### Matching a wanted band gap within a set of crystals that contain zinc

The task is to find, among 12 crystals that contain zinc, one whose band gap is 1.74 eV, within 0.06 eV. Candidates are calculated one after another with PBEsol+D3(BJ) in GPAW 26.7.0. These calculations start from structures that had already been relaxed with PBE. The mean atomic mass of each candidate is already known and listed below:

```
candidate	structure	mean atomic mass (u)
CaZnSn2	P4/mmm	85.7
ZnCdSe2	R-3m	83.9
CdZnS2	R3m	60.5
Zn2TeSe	P-4m2	84.3
MgZn2CdS4	Pm	49.5
ZnO	zinc blende	40.7
Zn4TeSe3	P-43m	78.3
ZnSiBiP	R3m	83.4
ZnCuSn2O6	R3	46.2
ZnAu	NiAs type	131.2
MgZn3O4	Amm2	35.6
MgZnO2	Pmn2_1	30.4
```

Among crystals that contain zinc, a higher mean atomic mass has mostly gone with a smaller band gap in earlier results, and this guides which candidate we try.

The first candidate is ZnAu, with a band gap of 0.00 eV.

That's too low, so next is a crystal with a lower mean atomic mass: MgZn2CdS4, at 49.5 u. It gives 1.76 eV.

That matches the target within the tolerance. This crystal is the one we were looking for.